At which biaxial strain in the (001) plane does the band gap of Zn6Al3GaO12 (Cm) reach 1.61 eV, give or take 0.01 eV? Calculations with AM05 in SIESTA can answer that. The atomic positions and cell shapes come from an earlier relaxation with r2SCAN. Runs are possible at -1, 0, +1 and +2 %, and at no other settings.

The first run, at 0 %, gives 1.70 eV. That lies above the target. To see which way to go, a second run is made at +1 %, and it gives 1.61 eV. With this result inside the tolerance, the search is complete after two runs.